Looking through crystals of four elements for the right transverse speed of sound

Which of these 11 crystals of four elements has a transverse speed of sound of 4.5 km/s, within 0.1 km/s? I calculated the transverse speed of sound one candidate at a time with r2SCAN in the unnamed code.

Earlier calculations give the volume per atom of every candidate, listed below.

```
candidate	structure	volume per atom (Å³)
HfNb2VN4	P-6m2	10.374
TaWMoN3	P3m1	10.363
RbPb2AsBr2	P-6m2	33.739
SiGeSn2O8	P2/m	10.260
Ca2AlAgTe4	I-42m	37.255
SrTiNiAs2	I-4m2	20.309
CsLiMoO4	F-43m	21.279
ZrHf2CN2	P3m1	12.101
Ta2SeSN2	P4mm	13.374
Zr2HfAlN	Cmcm	17.220
ZnCd2Co6Si3	Cmmm	11.870
```

Earlier results for crystals of four elements show that those with a larger volume per atom mostly have a lower transverse speed of sound. That guides which candidate to try. Zr2HfAlN goes first and comes out at 3.6 km/s. Too low. Going to a smaller volume per atom, I picked SiGeSn2O8 (10.260 Å³), which gives 4.5 km/s. This crystal fits the target of 4.5 km/s. The search ends here.